Search for a target ionisation energy among films with (11-20) faces that contain arsenic

Question: which of the 11 films with (11-20) faces that contain arsenic has an ionisation energy of 4.86 eV, within 0.03 eV? I calculate the ionisation energy with PBEsol in GPAW with local orbitals, one candidate at a time.

Earlier calculations give the following band gap for the candidates:

```
candidate             crystal structure                    film  band gap (eV)
GaInBiAs(11-20)                     R3m                   8.8 Å          0.645
In2SbAs(11-20)                      R3m                   4.5 Å          1.335
Zn2Si2BiSb2As(11-20)                  –  8 Å, Bi at the surface          0.158
AlInSbAs(11-20)                    P3m1                   6.5 Å          0.699
GaInSbAs(11-20)                    P3m1                   4.3 Å          1.454
Zn2Si2Sb2AsP(11-20)                   –   8 Å, P at the surface          0.398
AlGa2BAs4(11-20)                   P3m1                   9.6 Å          0.893
AsP(11-20)                          R3m                   5.4 Å          0.280
AlGaSbAs(11-20)                     R3m                   6.3 Å          0.000
Al2B3AsN6(11-20)                      –  8 Å, As at the surface          2.490
Ga2InAs3(11-20)                    P3m1                   4.1 Å          1.599
```

In earlier results for films with (11-20) faces that contain arsenic, band gaps and ionisation energies mostly rise together, a larger band gap with a higher ionisation energy. That guides which candidate I try.

1. Run 1 is GaInBiAs(11-20), giving 4.35 eV.
2. The result is too low. Next is Ga2InAs3(11-20), with a band gap of 1.599 eV, which is larger. It gives 5.13 eV.
3. Linear estimate: a band gap of about 1.269 eV. Among the remaining crystals In2SbAs(11-20) comes closest at 1.335 eV. It gives 4.86 eV.

It matches 4.86 eV within the tolerance, so this is the crystal I wanted.